Among 10 crystals with the zinc-blende structure, I looked for one with a band gap of 0.699 eV, within 0.080 eV. I calculated the band gap with PBE+D3(BJ) in CP2K, one candidate at a time. Earlier calculations give the volume per atom for all candidates. I list them below.

```
candidate  volume per atom (Å³)
ZnS                       19.54
AgI                       34.62
GeSn                      29.45
CdSe                      28.99
NaS                       30.33
AlN                       10.39
AgSe                      25.63
CuBr                      22.83
HgTe                      35.59
InSb                      35.51
```

In my earlier results for crystals with the zinc-blende structure, those with a larger volume per atom mostly have a smaller band gap. I used this to guide the choice, but only within crystals with the zinc-blende structure.

1. For the first candidate, NaS, I obtained 0.000 eV.
2. Too low. I picked AgSe next, with a smaller volume per atom of 25.63 Å³, and obtained 0.000 eV.
3. The value lies below the target, so I went on to CuBr, whose volume per atom is smaller (22.83 Å³). It gave 0.453 eV.
4. The last two results place the target at a volume per atom of about 21.31 Å³ on a straight line. Nearest among the remaining crystals is ZnS (19.54 Å³), which gave 2.117 eV.

The search ended with no crystal found. From the rule I followed and the values collected so far, I expected the volume per atom of the wanted crystal to fall between 19.54 Å³ and 22.83 Å³. No candidate left untried has a volume per atom in that interval. Of the crystals I did compute, CuBr came closest, with 0.453 eV.